## Finding a maximum zone-centre phonon frequency without LO shift match among crystals of space group P4/mmm that contain germanium

Search across 11 crystals of space group P4/mmm that contain germanium. Target maximum zone-centre phonon frequency without LO shift: 250.5 cm⁻¹ ± 20.0 cm⁻¹. Each candidate is run with r2SCAN in the unnamed plane-wave code.

Volume per atom of the candidates, from earlier calculations:

<table>
<tr><th>candidate</th><th>volume per atom (Å³)</th></tr>
<tr><td>TiRu2Ge</td><td>14.0</td></tr>
<tr><td>ZrTaGe2</td><td>19.0</td></tr>
<tr><td>Pd2SiGe</td><td>15.2</td></tr>
<tr><td>HfNbGe2</td><td>18.9</td></tr>
<tr><td>SrGe2PbO6</td><td>11.2</td></tr>
<tr><td>HfRu2Ge</td><td>15.2</td></tr>
<tr><td>ZrHfSiGe</td><td>19.8</td></tr>
<tr><td>CdGeSe2</td><td>22.6</td></tr>
<tr><td>WMoSi2Ge2</td><td>14.2</td></tr>
<tr><td>ZrGeO4</td><td>10.1</td></tr>
<tr><td>TaWSi2Ge2</td><td>14.7</td></tr>
</table>

Earlier results on crystals of space group P4/mmm that contain germanium show a trend: where volume per atom is larger, maximum zone-centre phonon frequency without LO shift is mostly lower. Candidates are chosen with this in mind.

The first crystal calculated is Pd2SiGe, with a maximum zone-centre phonon frequency without LO shift of 323.1 cm⁻¹. This is too high, so a crystal with a larger volume per atom comes next: HfNbGe2, whose volume per atom is 18.9 Å³. It gives 250.6 cm⁻¹. This crystal meets the target within tolerance. The search stops here.